For Fe2Ni5 (R-3m), the question is which biaxial strain in the (11-20) plane brings the density to 8.664 g/cm³, within 0.010 g/cm³. Runs with EAM in LAMMPS settle it. For this question the available settings are -0.75, 0, +0.75 and +1.5 %, and the answer must be drawn from among them.

Starting at 0 %, we find 8.819 g/cm³. It helps here to recall that stretching a crystal usually lowers its density. The value obtained so far is too high, so the next run uses +1.5 %, on the side this indicates, and yields 8.657 g/cm³.

With this result inside the tolerance, the search is complete. It took two runs. An interpolation between the runs places the exact value of 8.664 g/cm³ at about +1.435 %.